Selection from crystals of space group I-42d by density

Which of 9 crystals of space group I-42d has a density of 5.76 g/cm³, within 0.09 g/cm³? Candidates were calculated one at a time with PET-MAD-S 1.6+D3(BJ) in UPET 0.3.1.

Known values of the mean atomic mass for the candidates were as follows:

| candidate | mean atomic mass (u) |
|---|---|
| AlAgSe2 | 73.20 |
| ZnCdTe2 | 108.25 |
| AgInTe2 | 119.47 |
| SiO2 | 20.03 |
| AlCuSe2 | 62.12 |
| SnS2 | 60.94 |
| AlCuS2 | 38.66 |
| Si2GeC | 35.20 |
| ZnSiAs2 | 60.83 |

The candidates were ordered using earlier results for crystals of space group I-42d: in those, a higher mean atomic mass mostly meant a higher density. The search began with SnS2, which gave 3.77 g/cm³. The value was below the target. A higher mean atomic mass was needed, and AgInTe2, at 119.47 u, gave 5.94 g/cm³. A linear estimate from the last two results pointed to a mean atomic mass of about 114.61 u. The nearest remaining candidate was ZnCdTe2 (108.25 u), which gave 5.79 g/cm³. This was the crystal that was sought, and the search stopped after three runs.